The search seeks, among 9 crystals that contain arsenic, one with a Debye temperature of 323 K to within 10 K, calculating each candidate in turn with r2SCAN+D4 in the unnamed plane-wave code. The table lists the mean nearest-neighbour distance of each candidate as obtained in earlier calculations.

| candidate | mean nearest-neighbour distance (Å) |
|---|---|
| InAs (zinc blende) | 2.6357 |
| BAs (zinc blende) | 2.0640 |
| GaAlAs2 (R3m) | 2.4466 |
| Ga4AsP3 (Amm2) | 2.3611 |
| CaMg2As2 (P-3m1) | 2.7201 |
| Ga3InAs4 (P-43m) | 2.4780 |
| Al4AsP3 (Amm2) | 2.3746 |
| GaInAs2 (P-4m2) | 2.5075 |
| AlIn3BiAs3 (Amm2) | 2.6175 |

Candidates are selected according to a trend among crystals that contain arsenic: earlier results show that a larger mean nearest-neighbour distance mostly goes with a lower Debye temperature. The first calculation, of GaInAs2, yields 291 K. Too low, so the search turns to a smaller mean nearest-neighbour distance, choosing Ga3InAs4 (2.4780 Å), which gives 318 K. This crystal is therefore the one sought, and the search ends.